### Screening crystals of two elements by density

There are 11 crystals of two elements to choose from. We want one whose density is 5.2 g/cm³, to within 0.2 g/cm³. The density is calculated for each candidate in turn, with VASP 6.6.1 at the PBE level.

Known values of mean atomic mass for the candidates:

| candidate | structure | mean atomic mass (u) |
|---|---|---|
| MgF | Cmcm | 22 |
| MoSi3 | Cmc2_1 | 45 |
| WSe2 | P4/mmm | 114 |
| Pd2S | P6/mmm | 82 |
| MoS | P2_13 | 64 |
| ZrBr5 | F-43m | 82 |
| GeCl3 | I4/mmm | 45 |
| BeTl2 | cubic Laves | 139 |
| Li3H8 | P-3m1 | 3 |
| Ni3F2 | P-3m1 | 43 |
| CoRu3 | Cu3Au type | 91 |

Among crystals of two elements, a higher mean atomic mass mostly goes with a higher density. This comes from earlier results. It helps us pick the next candidate. The first candidate is Pd2S. Its density comes out as 8.5 g/cm³. Too high. We move to a lower mean atomic mass and try MoSi3 (45 u). The result is 5.2 g/cm³. The result is close enough to the target. So this crystal is the one we wanted.